Which of 9 crystals of space group P3m1 has a maximum zone-centre phonon frequency without LO shift of 293 cm⁻¹, within 20 cm⁻¹? We calculate the maximum zone-centre phonon frequency without LO shift one candidate at a time with PET-MAD-S 1.6 in UPET. From earlier calculations we already know the volume per atom of every candidate. The table collects these values.

| candidate | volume per atom (Å³) |
|---|---|
| W2MoN3 | 11.84 |
| Al2BAsP2 | 18.32 |
| AlIn2AsN2 | 17.54 |
| AlInBiAs | 30.28 |
| MgHg7Se2S6 | 26.57 |
| Ge7SnPb4 | 30.14 |
| GaIn5Sb6 | 33.98 |
| Al3CuAg | 16.18 |
| NaAgF2 | 13.36 |

We let earlier results guide the choice: for crystals of space group P3m1, the maximum zone-centre phonon frequency without LO shift is mostly lower where the volume per atom is larger.

The first candidate is W2MoN3, and its maximum zone-centre phonon frequency without LO shift comes out as 728 cm⁻¹. The result exceeds the target. Next comes AlInBiAs, whose volume per atom is larger at 30.28 Å³, and it yields 342 cm⁻¹. Fitting a straight line to the last two results places the target at a volume per atom of about 32.62 Å³. GaIn5Sb6, at 33.98 Å³, is the closest of those left, and its result is 205 cm⁻¹. To meet the target of 293 cm⁻¹, the wanted crystal should have a volume per atom between 30.28 Å³ and 33.98 Å³, as the rule and the results so far indicate. No candidate that remains untried lies there. The search ends with AlInBiAs nearest, at 342 cm⁻¹.